### Tuning the lattice parameter b of In7Cu2Ag2Au (P2) by pressure

For In7Cu2Ag2Au (P2), the question was at which pressure its lattice parameter b would equal 9.34 Å, to within 0.01 Å. Runs with PBEsol in CP2K 2026.2 were made to answer it. Only the settings 0, 2, 4 and 6 GPa were available for the runs.

The first run, at 0 GPa, gave 9.53 Å.

The value so far was too high. Since pressure usually shortens the lattice parameters, the next run used 2 GPa, which gave 9.46 Å.

A linear estimate from the last two runs put the target at about 5.4 GPa, so the next run was made at the nearest available setting, 6 GPa. It gave 9.33 Å.

This was within the tolerance, and the search ended there.

The table below collects every run from this section, in the order in which they were performed.

| pressure (GPa) | b (Å) |
|---|---|
| 0 | 9.53 |
| 2 | 9.46 |
| 6 | 9.33 |